# GaBiTeSe2 (P3m1): finding the right pressure for a target lattice parameter a

Take GaBiTeSe2 (P3m1). Which pressure gives it a lattice parameter a of 3.9807 Å, to within 0.0010 Å? We'll find out by running r2SCAN+D3(BJ) in GPAW 26.7.0. We can't pick any setting we like. We can run at 0, 0.5, 1 and 1.5 GPa, and only there.

Let's begin at 0 GPa. We get 4.0104 Å. Right now we are too high. Here is the physics: pressure usually shortens the lattice parameters. That points to 0.5 GPa. The result is 4.0001 Å. A linear estimate from the last two runs says about 1.44 GPa. Closest available is 1.5 GPa. It gives 3.9804 Å. That does it. The value at 1.5 GPa is 3.9804 Å, within range of 3.9807 Å.